The minimum direct gap of W2TeSe3 (P3m1) is to be brought to 1.20 eV, within 0.02 eV, by choosing the biaxial strain in the (0001) plane. The calculations use VASP with r2SCAN+rVV10. The geometries come from an earlier relaxation with rev-vdW-DF2. Calculations can be done at 0, +1, +2 and +3 % and at no other setting.

The first value, obtained at +3 %, is 0.84 eV. A value that is too low at the outermost setting leaves a single direction open. The search therefore continues with +2 % and obtains 0.95 eV. The last two runs, joined by a straight line, point to about -0.3 %. At 0 %, the nearest setting available, the result is 1.20 eV. With this value the target of 1.20 eV is met, and no further run is needed.